**Biaxial strain in the (0001) plane and the volume per atom of Ba2TlPCl2 (P-6m2)**

Calculations with MACE-MPA-0 in MACE are used to locate the biaxial strain in the (0001) plane at which the volume per atom of Ba2TlPCl2 (P-6m2) equals 36.87 Å³ to within 0.10 Å³. Runs are available only at 0, +1.5, +3 and +4.5 %.

At 0 %, the starting point, the result is 36.15 Å³.

The current value is too low, and stretching a crystal usually gives it more volume. This points to +3 % as the next setting. It gives 37.68 Å³.

From the last two runs, a straight line places the target at roughly +1.4 %, so the nearest available setting, +1.5 %, is run next and gives 36.91 Å³.

The search is complete after three runs, since this value is within the tolerance.

For reference, the runs are listed below in the order performed.

```
strain (%)  volume per atom (Å³)
0                          36.15
3                          37.68
1.5                        36.91
```